Search over biaxial strain in the (10-10) plane for a target minimum direct gap in TiSi3O8 (P3m1)

This section follows a search for the biaxial strain in the (10-10) plane that brings the minimum direct gap of TiSi3O8 (P3m1) to 6.288 eV, with a tolerance of 0.050 eV, based on GLLB-SC runs in GPAW. The crystal structures used here had been relaxed beforehand with r2SCAN. Runs are available at 0, +1.5, +3 and +4.5 % and at no other settings, which means the setting in question can only be one of these.

At 0 %, the first value obtained is 6.880 eV.

With the first run placed at an extreme setting and its result too high, the remaining choices all lay on one side of it. The search therefore continued with +3 %, and the result there was 6.403 eV.

The result moved toward the target without reaching it, so the search goes on to +4.5 %, where the value is 6.131 eV.

Although 6.288 eV falls between the results of the adjacent settings +3 % and +4.5 %, neither lies within the tolerance, so the search ends without a match. The best available setting is +3 %, giving 6.403 eV, and interpolating linearly between the two results gives about +3.6 %.